For VO2 (P4_2/mnm), the aim is a maximum atomic spin moment of 1.162 μB within 0.006 μB, reached by varying the share of V replaced by Ti. The runs use GAM in VASP 6.6.1. All structures had been relaxed with r2SCAN prior to the calculations reported here. Calculations are available only at the settings 0, 25, 50 and 75 %.

Starting at 25 %, the calculation returns 1.135 μB. The result lies below the target. Since one run alone does not indicate the direction, a second run follows at 50 %, giving 1.096 μB. Following a straight line through the two latest results leads to about 8 %. The nearest setting, 0 %, produces 1.165 μB. The target of 1.162 μB is thereby met within the tolerance, and the search ends after three runs.